For TiAl2CoNi2 (Amm2), the pressure that gives a mean nearest-neighbour distance of 2.401 Å, within 0.003 Å, is sought with r2SCAN calculations in GPAW 26.7.0. Only the settings 0, 4, 8 and 12 GPa are available for runs.

At 12 GPa, the result is 2.382 Å.
Because pressure usually brings the atoms closer together, a value that is too low points to 8 GPa. That setting gives 2.395 Å.
Going further in the same direction, to 4 GPa, gives 2.408 Å.
Neither 4 GPa nor 8 GPa gives a result within tolerance of the target, 2.401 Å, although the target lies between their results. The nearer one is 8 GPa (2.395 Å). By a straight line between the two, the target would be reached at about 6.2 GPa.